The goal is the biaxial strain in the (100) plane at which Ba2IrO4 (I4/mmm) has a volume per atom of 15.312 Å³, to within 0.010 Å³. Each run uses HSE06 in the unnamed code. The available settings are -0.8, 0, +0.8 and +1.6 %. No others can be computed.

We start at 0 % and get 15.147 Å³. So far the result is too low. We know that stretching a crystal usually gives it more volume. That points to +0.8 %, which gives 15.188 Å³. That is closer, yet still short of the target. So we continue to +1.6 % and get 15.318 Å³. That is within the tolerance, so no further run is needed. Total: three runs. An interpolation between runs puts exactly 15.312 Å³ at about +1.563 %.